In this example we search for a value of the share of Ni replaced by Pd. At that value, the lattice parameter b of Ni7Pt (C2/m) should be 5.019 Å, give or take 0.004 Å. We use EAM in LAMMPS 22 Jul 2025 for every run. Only the following settings can be chosen for a run: 0, 3.57, 7.14 and 14.29 %.

At 0 %, the first calculation yields 5.009 Å. A result that is too low at the outermost setting leaves only one direction open. The subsequent run therefore used 7.14 %, for which the value was 5.055 Å.

One result is above the target and one is below. They come from 0 % and 7.14 %. So we run at 3.57 %, between them, and obtain 5.031 Å. No setting hits the target this time. The neighbours 0 % and 3.57 % give results on either side of 5.019 Å. Neither is within the tolerance. The nearer one is 0 %, at 5.009 Å. If we join the two results with a straight line, it reaches the target at about 1.6 %.

Let us gather all the runs in one place. The table below shows them in the order they were made.

```
share replaced (%)  b (Å)
0                   5.009
7.14                5.055
3.57                5.031
```